## What pressure gives LaInSb (I4_1md) the mean nearest-neighbour distance we want?

The aim is to find the pressure that gives LaInSb (I4_1md) a mean nearest-neighbour distance of 3.021 Å, within 0.002 Å. This is worked out with a series of calculations using PBE in VASP 6.6.1. Only 0, 0.5, 1, 1.5 and 2 GPa are available as settings for the runs.

We start at 0.5 GPa and get 3.053 Å. The value so far is too high. Since pressure usually brings the atoms closer together, the next setting to try is 1 GPa, which gives 3.042 Å. Drawing a straight line through the last two results puts the target near 1.95 GPa. We take 2 GPa, the closest setting on offer, and get 3.022 Å. With this result inside the tolerance, the search is complete after three runs.